Determination of the pressure that sets the change in volume per atom of NiPd2PtSi4 (Pm)

Calculations with PET-MAD-S 1.6 in UPET determine which pressure brings the change in volume per atom of NiPd2PtSi4 (Pm) to -3.4 %, within 0.1 %. For this search, runs are limited to 1.5, 3, 4.5 and 6 GPa.

Run 1 is made at 4.5 GPa. Result: -2.6 %. Since the value is too high and its dependence on the setting is not yet known, a second run is made at 3 GPa. It gives -1.8 %.

A straight line through the two latest results gives about 6.0 GPa. The nearest setting that can be used is 6 GPa. It gives -3.4 %. With this result inside the tolerance of the target, the search is complete.